**The density of TiS3 (P2_1/m) as a function of strain along [010] under uniaxial stress**

Calculations with PBE+D3(BJ), run in VASP, were set up to find the strain along [010] under uniaxial stress at which the density of TiS3 (P2_1/m) reached 3.28 g/cm³, give or take 0.01 g/cm³. Only a fixed set of settings was available for the simulations: 0, +1.5, +3 and +4.5 %.

A first calculation at 0 % yielded 3.37 g/cm³. With the current value too high, the search drew on a basic fact: stretching a crystal usually lowers its density. Following it, the next run was made at +1.5 % and gave 3.34 g/cm³. The last two runs, joined by a straight line, pointed to roughly +4.5 %. At +4.5 %, the closest setting on offer, the result was 3.28 g/cm³. This matched 3.28 g/cm³ closely enough, and the search was complete.